# The ionisation energy of films that contain hafnium and the selection of a candidate

We looked for a crystal with an ionisation energy of 5.91 eV, within 0.20 eV, among 12 films that contain hafnium. Each candidate was calculated in turn with HSE06@PBE in GPAW 26.7.0. The calculations started from structures that had already been relaxed with r2SCAN.

The band gap of each candidate was known from earlier calculations and is listed in the following table.

| candidate | crystal structure | film | band gap (eV) |
|---|---|---|---|
| ZrHf3O8(100) | Cmmm | 10.3 Å | 4.59 |
| ZrHfS4(100) | I-4m2 | 10.1 Å | 2.00 |
| MgHfIn2O6(11-20) | P-3m1 | 5.2 Å | 3.31 |
| K4HfCS6(010) | Imm2 | 5.7 Å | 2.90 |
| Na2HfZnO4(010) | C2/m | 7.8 Å | 3.23 |
| MgHf2O5(001) | Cmcm | 5.2 Å | 4.84 |
| HfSiO4(010) | Cmmm | 6.6 Å | 4.07 |
| HfSnO4(100) | Cmmm | 13.4 Å | 3.18 |
| HfSe2(001) | P2_1/c | 13.2 Å | 1.81 |
| HfO2(010) | Pca2_1 | 10.0 Å | 5.36 |
| HfSiC2(11-20) | P3m1 | 6.7 Å | 1.93 |
| Hf2N2O(101) | I4/mmm | 3.7 Å | 4.00 |

The selection was guided by earlier results for films that contain hafnium, in which the ionisation energy was mostly higher where the band gap was larger.

The first crystal calculated was ZrHfS4(100). Its ionisation energy came out at 6.67 eV. The result exceeded the target, and a candidate with a smaller band gap was chosen, HfSe2(001) at 1.81 eV. This gave 5.79 eV. This result met the target of 5.91 eV within the tolerance, so the crystal sought had been identified after two runs.